At what pressure does LaCu2 (P6/mmm) have a mean nearest-neighbour distance of 2.6699 Å, within 0.0010 Å? This is determined by calculation, using WC in GPAW. Runs are limited to 0, 1, 2 and 3 GPa, and no intermediate settings are available.

A first calculation at 0 GPa yields 2.6862 Å.

The result stands too high, and pressure usually brings the atoms closer together. On that basis 2 GPa is chosen next and gives 2.6692 Å.

This meets the target of 2.6699 Å within tolerance. The search is complete after two runs.